### Finding the biaxial strain in the (0001) plane that gives Cu3BiS3 (R-3) a chosen density

We want the density of Cu3BiS3 (R-3) to come to 6.569 g/cm³, give or take 0.010 g/cm³, by changing the biaxial strain in the (0001) plane. Each run is a calculation with PBEsol in GPAW. Only the following settings are available for runs: -1.6, -0.8, 0, +0.8 and +1.6 %.

We begin at 0 % and obtain 6.516 g/cm³. At this stage the value is too low. Physics helps with the next step: stretching a crystal usually lowers its density. We therefore choose −0.8 %, which gives 6.574 g/cm³. That is within the tolerance, and the search is complete. Between the runs, interpolation puts the exact target of 6.569 g/cm³ at about −0.731 %.